Using VASP 6.6.1 with PBE, several runs were made to find the strain along [110] under uniaxial stress at which YInN2 (P4/nmm) has a mean nearest-neighbour distance of 2.302 Å, allowing a difference of 0.001 Å. No settings other than -1.6, -0.8, 0, +0.8 and +1.6 % can be used in the calculations.

The search starts at 0 %, where the result is 2.308 Å. This is higher than the target. To see which direction helps, a second run is made at +0.8 %, with a result of 2.302 Å. This is within the tolerance of the target, so the search ends here.